I look among 8 crystals that contain hafnium for one with an effective electron mass of 0.446 mₑ, within 0.040 mₑ. Each candidate is calculated separately with MS2 in VASP. All calculations start from structures relaxed with another method, PBEsol. For each candidate, the minimum direct gap is known from earlier work, and I collect the values in the following table.

| candidate | structure | minimum direct gap (eV) |
|---|---|---|
| BaCaHf2O6 | P4/mmm | 4.206 |
| BaHf2PbO6 | P4/mmm | 3.752 |
| Hf3TiO8 | P-43m | 3.898 |
| Hf3SnO8 | P-43m | 4.356 |
| Hf2SiN4 | Cc | 2.603 |
| La2HfFeS6 | Fm-3m | 1.126 |
| HfSi2SnO8 | I-4m2 | 3.335 |
| HfTiPb2O6 | P4/mmm | 2.344 |

Among crystals that contain hafnium, earlier results show that a larger minimum direct gap mostly comes with a larger effective electron mass. So I use the minimum direct gap to decide which candidate to try.

I begin the search with BaHf2PbO6 and obtain 0.800 mₑ. Since the value is too high, I move to HfSi2SnO8, whose minimum direct gap is smaller at 3.335 eV. The result is 0.412 mₑ. This is the crystal I was after, which ends the search.